Sought: the biaxial strain in the (010) plane at which Si4Ge3Sn2C3 (Cm) has a mean nearest-neighbour distance of 2.108 Å, within 0.002 Å. Calculated with r2SCAN in VASP 6.6.1. The available settings are limited to -2.4, -1.2, 0, +1.2 and +2.4 %.

At +1.2 % the result is 2.098 Å.

The value so far is too low. Since stretching a crystal usually moves its atoms apart, the next run uses +2.4 %, which gives 2.109 Å.

That is close enough to the target, so the search stops here.